Finding a chosen electron affinity among films with (110) faces

Among 10 films with (110) faces, one is wanted with an electron affinity of 4.0 eV, give or take 0.1 eV. The electron affinity comes from HSE06@PBE calculations in GPAW, run for one candidate at a time. All calculations start from structures that had already been relaxed with PBEsol. The band gap of each candidate comes from earlier calculations and is collected in the following table.

| candidate | crystal structure | film | band gap (eV) |
|---|---|---|---|
| ZrO2(110) | I4_1/amd | 7.1 Å | 5.22 |
| CsCl(110) | CsCl type | 11.5 Å | 5.66 |
| Al5B2N7(110) | – | 11 Å, B at the surface | 2.55 |
| MgS(110) | rock salt | 11.0 Å | 2.80 |
| GaAlP2(110) | I-42d | 3.9 Å | 2.81 |
| Zn3TeSe2(110) | – | 12 Å, Te at the surface | 2.27 |
| CdSe(110) | zinc blende | 12.9 Å | 1.91 |
| ZrSiO4(110) | I4_1/amd | 9.4 Å | 6.40 |
| LiCl(110) | rock salt | 5.4 Å | 5.86 |
| Na2ZnGeO4(110) | C222_1 | 10.9 Å | 4.39 |

In earlier results for films with (110) faces, the ones with a larger band gap mostly had a smaller electron affinity. This serves as a guide for the search.

First up is ZrO2(110), with a result of 1.9 eV. The value falls short, so the search turns to CdSe(110), whose band gap is smaller at 1.91 eV. Its result is 4.3 eV. The last two results, joined by a straight line, suggest a band gap of about 2.32 eV. Next is therefore Zn3TeSe2(110), at 2.27 eV, the nearest remaining candidate, giving 3.3 eV. Here the search comes to an end. Going by the rule that guided it and the results in hand, the crystal being sought would have a band gap between 1.91 eV and 2.27 eV. None of the candidates still untried falls there. For reference, the closest result was 4.3 eV, obtained for CdSe(110).